We look for the shear strain between [001] and [110] at which Al4Sb3P (P-4m2) has a minimum direct gap of 1.49 eV. A result within 0.01 eV of this counts as a match. All runs use GLLB-SC in GPAW 26.7.0. The atomic positions and cell shapes come from an earlier relaxation with PBEsol. It helps to know from the start that runs are possible only at 0, +1.5, +3 and +4.5 % and at no setting in between.

Our first calculation is at 0 %, and the result is 1.58 eV. A value that is too high at an extreme setting narrows the search a good deal: only the settings on one side are left. Following this, we move on to +1.5 %. The calculation gives 1.55 eV. A linear estimate from the last two runs puts the target at about +4.5 %. The nearest setting we can use is +4.5 %, which gives 1.41 eV. A straight line through the last two runs reaches the target at about +2.8 %. The nearest setting available is +3 %, and it gives 1.49 eV. That result lies within the tolerance, and we can stop here. The search took four runs.

To keep track of the steps, all runs are collected here in the order they were carried out.

```json
[
  {"strain (%)": 0, "minimum direct gap (eV)": 1.58},
  {"strain (%)": 1.5, "minimum direct gap (eV)": 1.55},
  {"strain (%)": 4.5, "minimum direct gap (eV)": 1.41},
  {"strain (%)": 3, "minimum direct gap (eV)": 1.49}
]
```